Finding the strain along [001] under uniaxial stress at which Cd2SeS (P4/mmm) reaches the wanted maximum zone-centre phonon frequency without LO shift

The question is at which strain along [001] under uniaxial stress the maximum zone-centre phonon frequency without LO shift of Cd2SeS (P4/mmm) reaches 211 cm⁻¹, within 2 cm⁻¹. I answer it with PBEsol+SOC calculations in the unnamed plane-wave code. Keep in mind that the setup allows -1.6, -0.8, 0, +0.8 and +1.6 % and nothing else.

My first run is at +0.8 %. It gives 193 cm⁻¹. That is too low, and one run does not tell me which way to go, so I make a second run at 0 %. It gives 201 cm⁻¹. Drawing a straight line through the last two results, I expect the target near −1.00 %. I run the nearest available setting, −0.8 %, and get 210 cm⁻¹. That result is close enough to 211 cm⁻¹, and the search ends after three runs.

I put all the runs described so far into the following table, in the order I made them.

```
strain (%)  max. phonon at Γ, no LO shift (cm⁻¹)
0.8                                          193
0                                            201
−0.8                                         210
```